Searching crystals that contain mercury for a chosen maximum zone-centre phonon frequency without LO shift

Using PET-OMat-S+D3(BJ) in UPET 0.3.1, we calculate the maximum zone-centre phonon frequency without LO shift of 10 crystals that contain mercury one at a time until one reaches 372.36 cm⁻¹, within 20.00 cm⁻¹. As a starting point, the following table gives the volume per atom of each candidate, taken from earlier calculations.

| candidate | structure | volume per atom (Å³) |
|---|---|---|
| AlAgHg2Te4 | I-42m | 32.484 |
| Zn3HgSeS3 | R3m | 21.720 |
| Mg3HgSeS3 | P3m1 | 24.028 |
| Be3HgSeS3 | P3m1 | 17.127 |
| HgPbTe2 | P-4m2 | 41.145 |
| Zn3HgTe4 | P3m1 | 29.860 |
| HgTe | P3_221 | 30.440 |
| ZnHgNCl | P3m1 | 21.005 |
| Hg3TeS2 | P3m1 | 28.859 |
| HgSnS3 | R-3 | 22.645 |

Among crystals that contain mercury, a larger volume per atom has mostly gone together with a lower maximum zone-centre phonon frequency without LO shift in earlier results, and the search makes use of this. The first candidate is ZnHgNCl, and its maximum zone-centre phonon frequency without LO shift comes out as 558.27 cm⁻¹. This is too high, so a crystal with a larger volume per atom is chosen next: Hg3TeS2, with a volume per atom of 28.859 Å³. It gives 268.15 cm⁻¹. From a linear estimate based on the last two results, the target should lie at a volume per atom near 26.038 Å³. The nearest remaining candidate, Mg3HgSeS3 at 24.028 Å³, gives 376.40 cm⁻¹. Since this result falls within the tolerance, this is the crystal that was sought, found after three runs.